## Finding the share of Se replaced by S that gives ZnSe (zinc blende) a chosen density

The target is a density of 5.139 g/cm³ for ZnSe (zinc blende), with a tolerance of 0.060 g/cm³. Runs with Stillinger-Weber in LAMMPS 22 Jul 2025 are made at different values of the share of Se replaced by S until it is met. The accessible settings are limited to 0, 25, 50, 75 and 100 %.

The initial run is made at 75 % and gives 4.356 g/cm³. Since the value is too low and one run gives no trend, a further run follows at 100 %. It gives 4.097 g/cm³. Since the last step went the wrong way, 50 % is tried instead. It gives 4.674 g/cm³.

A straight line through the last two runs reaches the target at about 10 %. The nearest available setting is 0 %, which gives 5.263 g/cm³. The target lies between the results at 0 % and 50 %. The next run is therefore at 25 %, between the two. It gives 4.985 g/cm³. The neighbouring settings 0 % and 25 % bracket the target of 5.139 g/cm³. Neither result lies within the tolerance. The closer of the two is 0 %, with 5.263 g/cm³. A straight line between the two results reaches the target at about 11 %.